Which of 8 crystals of three elements comes to a bulk modulus of 79.25 GPa, within 4.00 GPa? Calculations with r2SCAN in VASP 6.6.1, made one candidate at a time, answer this.

I list below the volume per atom of the candidates, as known from earlier calculations.

| candidate | structure | volume per atom (Å³) |
|---|---|---|
| Cs4SeS | R-3m | 47.81 |
| Ni2SiGe3 | Pn-3m | 14.70 |
| YGaN2 | P3m1 | 14.85 |
| AlB2Sb3 | Imm2 | 21.65 |
| Ga4Sb3P | Pmm2 | 26.46 |
| CsHgSb | P6_3/mmc | 40.84 |
| Co3NiSi4 | R3 | 10.64 |
| K3SeF | Pm-3m | 26.46 |

For crystals of three elements, earlier results indicate that the bulk modulus is mostly lower where the volume per atom is larger. I chose the candidates accordingly.

A first calculation for K3SeF gave 26.31 GPa. As the result was below the target, the next candidate needed a smaller volume per atom. YGaN2, with 14.85 Å³, gave 134.52 GPa. From the last two results, a linear estimate pointed to a volume per atom of about 20.78 Å³. Among the remaining candidates, AlB2Sb3 was closest, with 21.65 Å³, and its result was 81.59 GPa. That places the crystal within the tolerance, and the search among the candidates ended there.